### Finding a crystal with a set formation energy among crystals that contain niobium

There are 10 candidates, all crystals that contain niobium. The goal is a formation energy of -0.914 eV/atom, with a tolerance of 0.100 eV/atom. Calculations use PBE in SIESTA, one crystal at a time. The table lists the mean nearest-neighbour distance for each candidate. The values come from earlier calculations.

| candidate | structure | mean nearest-neighbour distance (Å) |
|---|---|---|
| Na2TaNbO6 | R-3 | 2.09 |
| TaNbWC3 | P3m1 | 2.21 |
| Nb3MoSi4 | Pm | 2.54 |
| TaNbCN | Pmm2 | 2.24 |
| Nb6GaGe | Pm-3 | 2.66 |
| Nb4AsP3 | Cm | 2.56 |
| YNbO4 | C2/c | 1.97 |
| TiNbRe2 | C2/m | 2.71 |
| NbMo2 | Fmmm | 2.74 |
| NbAg7 | Im-3m | 2.86 |

Earlier results cover crystals that contain niobium. In these, the formation energy is mostly higher where the mean nearest-neighbour distance is larger. The search uses this as a guide. The search starts with YNbO4. The result is -3.325 eV/atom. The result is too low. Next is Nb4AsP3, with a larger mean nearest-neighbour distance (2.56 Å). It gives -0.929 eV/atom. This is the crystal sought. The search ends after two runs.